### Locating the biaxial strain in the (001) plane at which NiSi (Pnma) attains a given mean nearest-neighbour distance

At which biaxial strain in the (001) plane does the mean nearest-neighbour distance of NiSi (Pnma) come to 2.2978 Å, to within 0.0009 Å? This question is addressed through PET-OMat-S calculations carried out in UPET. Only the settings -1.6, -0.8, 0, +0.8 and +1.6 % are open to calculation in the present work.

The initial run was made at 0 % and produced 2.2885 Å. The value obtained so far is too low. Since stretching a crystal usually moves its atoms apart, the next run was made at +1.6 %, which gives 2.2995 Å. The target is bracketed by the runs at 0 % and +1.6 %. An intermediate setting, +0.8 %, gives 2.2950 Å. The search ends without a setting that satisfies the tolerance. The target of 2.2978 Å falls between the results for the adjacent settings +0.8 % and +1.6 %, and both remain outside the tolerance. Of these, +1.6 % comes closest, giving 2.2995 Å. A straight line between the two results would reach the target at about +1.30 %.